Finding the pressure that gives FeB4 (Pnnm) a set lattice parameter b

For FeB4 (Pnnm), the pressure that gives a lattice parameter b of 5.2351 Å, within 0.0020 Å, is sought with PET-OMAD-S calculations in UPET. Only the settings 0, 2.5, 5, 7.5 and 10 GPa are available for runs.

Run one: 10 GPa, with 5.2251 Å. It is known that pressure usually shortens the lattice parameters. With the current value too low, the next setting is 5 GPa, giving 5.2431 Å.

On a straight line through the last two points, the target lies at about 7.2 GPa. A run at the nearest setting, 7.5 GPa, gives 5.2341 Å. That meets the target of 5.2351 Å within tolerance. The search stops here, after three runs.